The task is to find the share of Ti replaced by Hf at which the density of states near the Fermi level of Ti3NiSi4 (Pm) reaches 0.578 states/eV per atom, within 0.002 states/eV per atom, using LDA calculations in GPAW 26.7.0. Before these calculations, all structures were relaxed with r2SCAN. Runs are possible at 0, 33.3, 66.7 and 100 % only, so the answer has to be one of these settings.

The first run, at 100 %, gives 0.487 states/eV per atom. A value below the target came from the very first run, which used an extreme setting. Only the settings on the opposite side are left, and 66.7 % is tried next, giving 0.534 states/eV per atom.

From a linear estimate through the last two runs, the target lies near 36 %, so the next run is at 33.3 %, the closest setting available. It gives 0.578 states/eV per atom. This is within the tolerance, and the search ends after three runs.